## Selection from crystals of space group P6_3mc by volume per atom

Calculations with PET-OMat-S in UPET 0.3.1 are made one candidate at a time to find which of 8 crystals of space group P6_3mc has a volume per atom of 31.3 Å³, within 0.6 Å³.

The candidates and their known mean atomic mass are as follows.

| candidate | mean atomic mass (u) |
|---|---|
| TiAlWC | 67.7 |
| AlGa2Sb3 | 88.6 |
| CdPbSe2 | 119.4 |
| La7Pd3 | 129.2 |
| AlGa2Bi3 | 132.2 |
| AlGa2As3 | 65.2 |
| AgSnN | 80.2 |
| Ge3Sn | 84.1 |

Among crystals of space group P6_3mc, those with a higher mean atomic mass have mostly had a larger volume per atom in earlier results, and the search uses this as a guide. The search starts with TiAlWC, which gives 13.5 Å³. The result is too low. The next candidate, AlGa2Bi3, has a higher mean atomic mass (132.2 u) and gives 33.8 Å³. This is above the target, so the next candidate has a lower mean atomic mass: La7Pd3, with a mean atomic mass of 129.2 u. It gives 31.1 Å³. The result agrees with the target of 31.3 Å³ within the tolerance. The search ends with this crystal.